**Screening crystals that contain tin by band gap: a guide for beginners**

Suppose we need a crystal with a band gap of 4.411 eV, within 0.200 eV, and we have 13 crystals that contain tin to choose from. The band gap is calculated with HSE06 in the unnamed plane-wave code, one candidate at a time. For these calculations we started from crystal structures that had been relaxed with r2SCAN.

We already know the mean atomic mass for all candidates, and it is listed below.

| candidate | mean atomic mass (u) |
|---|---|
| AuSn (CsCl type) | 157.8 |
| Hf3SnS8 (P2) | 75.9 |
| ZrSn2Pb3O9 (Cmmm) | 72.9 |
| In2Sn3O6 (I4/mmm) | 62.0 |
| Cu2Sn3 (P6_3/mmc) | 96.6 |
| ZrPtSn (half-Heusler) | 135.0 |
| CaCu2Sn2 (C2/m) | 80.9 |
| Nb4Sn3 (I4/mmm) | 104.0 |
| Ca2SnO4 (Pbam) | 37.6 |
| MgCu2SnS4 (I-4) | 49.8 |
| Si7Sn3 (R3m) | 55.3 |
| La2Ni2Sn (P4/mbm) | 102.8 |
| FeSn (P6/mmm) | 87.3 |

For crystals that contain tin, earlier results suggest that a higher mean atomic mass usually goes together with a smaller band gap. This gives us a useful hint about which candidate to try next. A first calculation for ZrPtSn gives 1.308 eV. This is too low, so we next try a crystal with a lower mean atomic mass: In2Sn3O6, whose mean atomic mass is 62.0 u. It gives 0.902 eV. The result for In2Sn3O6 has moved away from the target, against our rule of thumb, which shows that the mean atomic mass is not all that matters. We continue the search from here. Since the result is too low, the next candidate should have a lower mean atomic mass. Ca2SnO4, at 37.6 u, gives 4.495 eV. That is close enough to 4.411 eV, which makes this crystal the one we wanted. We needed three runs to find it.